# Screening crystals of space group Pmmm for a target Young's modulus

Target: a Young's modulus of 446 GPa, within 20 GPa, among 14 crystals of space group Pmmm. Each candidate is calculated in turn using PBEsol in the unnamed code.

The table sets out the volume per atom of every candidate, as known from earlier calculations.

```
candidate   volume per atom (Å³)
MnFeNi5Pt                 11.420
MnAlNiAu                  13.345
CoNiW2                    12.826
TiIrSi2                   13.482
Ti2ZnSn                   16.704
Ti4CN3                     9.430
ZrHfTi2N4                 10.588
Pb2TeSe                   30.928
Al4CoNi2Rh                12.011
Hf3NbN4                   11.191
Ti3NbN4                    9.620
VWB4                       8.202
TiTaAl2                   16.031
Ta2NbAl12W                15.405
```

The choice is guided by earlier results for crystals of space group Pmmm: where the volume per atom is larger, the Young's modulus is mostly lower.

1. Candidate one is Ti3NbN4: 492 GPa.
2. Too high, so the search moves to a larger volume per atom and takes MnFeNi5Pt, with 11.420 Å³. The result is 278 GPa.
3. Too low, so the search moves to a smaller volume per atom and takes ZrHfTi2N4, with 10.588 Å³. The result is 441 GPa.

Target met: ZrHfTi2N4 gives 441 GPa, after three runs in all.